The question was which of 11 crystals that contain molybdenum has a Debye temperature of 300 K, within 10 K. I calculated the Debye temperature one candidate at a time with SevenNet-0 in SevenNet 0.13.0. Here is the volume per atom for each candidate, taken from earlier calculations:

| candidate | volume per atom (Å³) |
|---|---|
| NbPt6Mo (P-6m2) | 15.85 |
| Ta3WMo2 (P4/mmm) | 17.00 |
| CoRu4Mo3 (C2) | 14.46 |
| ReMo3 (Pm-3n) | 15.83 |
| VAl2Mo5 (P-4m2) | 15.18 |
| TaW2Mo (F-43m) | 16.54 |
| TaW2Mo (P2/m) | 16.61 |
| TiMoC (R3m) | 12.73 |
| ZrW2MoN4 (P2/m) | 10.60 |
| ReW2Mo (Ama2) | 16.02 |
| NbMo2CN2 (P3m1) | 10.71 |

To choose, I relied on what earlier results show for crystals that contain molybdenum: where the volume per atom is larger, the Debye temperature is mostly lower. The first candidate was ZrW2MoN4, and its Debye temperature came out as 476 K. With the result too high, CoRu4Mo3 came next because of its larger volume per atom (14.46 Å³). It gave 298 K. That matches the target of 300 K, so the search among the crystals ended here after two runs.